### Screening crystals that contain zinc for a target maximum zone-centre phonon frequency without LO shift

Which of 11 crystals that contain zinc has a maximum zone-centre phonon frequency without LO shift of 201.8 cm⁻¹ within 30.0 cm⁻¹? The maximum zone-centre phonon frequency without LO shift is calculated with PET-MAD-S 1.6 in UPET, one candidate at a time. The mean nearest-neighbour distance of each candidate, known from earlier calculations, is listed below.

```
candidate	structure	mean nearest-neighbour distance (Å)
ZnCdSe2	P6_3mc	2.507
ZnCdO2	P3m1	2.016
Zn3Pb3Te5Se	P3m1	2.785
ZnGe2SnN4	Cm	1.898
Zn3CdF8	C2/m	2.032
ZnAg2SiH8	P3m1	1.625
CaZnO2	P-4m2	2.065
ZnCdCl4	I-4	2.308
ZnAl6Pd	Pmmm	2.715
ZnCu	CsCl type	2.527
ZnGeO3	R-3	1.895
```

Previous results for crystals that contain zinc link a larger mean nearest-neighbour distance mostly to a lower maximum zone-centre phonon frequency without LO shift, and the choice is based on this.

For the first candidate, ZnCdO2, the maximum zone-centre phonon frequency without LO shift is 541.4 cm⁻¹. The value exceeds the target, so ZnCdCl4, with a larger mean nearest-neighbour distance of 2.308 Å, comes next and gives 289.7 cm⁻¹. A straight line through the last two results puts the target at a mean nearest-neighbour distance of about 2.410 Å. Of those left, ZnCdSe2 (2.507 Å) comes nearest and gives 233.2 cm⁻¹. The straight line through the last two results reaches the target near a mean nearest-neighbour distance of 2.618 Å. The nearest candidate left is ZnCu (2.527 Å), with 209.2 cm⁻¹. This crystal matches the target of 201.8 cm⁻¹ within tolerance and is the one sought, found after four runs.